**Screening of crystals of space group Cm for a specified band gap**

Using AM05 in SIESTA 5.4.2, we calculated the band gap for one candidate at a time in order to find which of 12 crystals of space group Cm reaches 0.422 eV within 0.100 eV. All calculations were carried out on structures relaxed beforehand with PBE.

The mean atomic mass, which is already known for every candidate, is listed below.

```
candidate   mean atomic mass (u)
Si13Ge3                    36.44
Y2HfTiO7                   46.92
Sc3AlGa2N6                 32.11
Al4Ga3As6P                 56.97
SiGe2Sn                    73.01
AlGa4InN6                  42.06
GaAl3N4                    25.84
Al2W3MoN6                  65.46
AlGa4As5                   68.05
In8AsN7                    68.22
WMo4As3P2                  85.44
Al2GaIn2P5                 50.82
```

Among crystals of space group Cm, earlier results show that a higher mean atomic mass generally goes with a smaller band gap. This trend guided the choice of candidates.

The search started with Y2HfTiO7, yielding 2.736 eV. To lower the value, a candidate with a higher mean atomic mass was selected. WMo4As3P2, with 85.44 u, gave 0.000 eV. Joining the last two results by a straight line gives a mean atomic mass of approximately 79.50 u for the target. The candidate nearest to this, SiGe2Sn (73.01 u), returned 0.000 eV. The result lies below the target. The next candidate, AlGa4As5, has a lower mean atomic mass (68.05 u) and gave 0.481 eV. This crystal thus satisfies the target of 0.422 eV and concludes the search.